Which of 15 crystals that contain nitrogen has an effective electron mass of 0.43 mₑ, within 0.01 mₑ? We calculate the effective electron mass for one candidate at a time, with LDA in SIESTA. These calculations start from structures that were already relaxed with PBEsol. For each candidate, the band gap comes from earlier calculations. They are listed here.

| candidate | structure | band gap (eV) |
|---|---|---|
| Sc4GaInN6 | Pm | 0.9 |
| AlBN2 | P-4m2 | 3.0 |
| AlBN2 | P3m1 | 4.1 |
| Y2Sc2GaInN6 | C2 | 1.0 |
| Al4GaN5 | R-3m | 3.0 |
| GeSn2N4 | P2_1/m | 0.6 |
| Al2GaBN4 | Cm | 3.6 |
| Al3Ga3In2N8 | Pm | 1.6 |
| Si3Ge3N8 | Imm2 | 2.0 |
| YSc3GaN5 | Cm | 0.3 |
| Ca3BN3 | P4/mmm | 0.5 |
| AlIn2N3 | C2/c | 0.9 |
| Al2GaIn2N5 | Imm2 | 1.2 |
| YGa2BN4 | Cm | 1.2 |
| Ga3In2N5 | R3m | 0.3 |

A rule of thumb guides the next pick. In earlier results for crystals that contain nitrogen, those with a larger band gap mostly have a larger effective electron mass. YGa2BN4 comes first. It gives 0.23 mₑ. Too low. AlBN2 (P-4m2) has a larger band gap, namely 3.0 eV, so it comes next. It gives 0.43 mₑ. This is the crystal the search was looking for.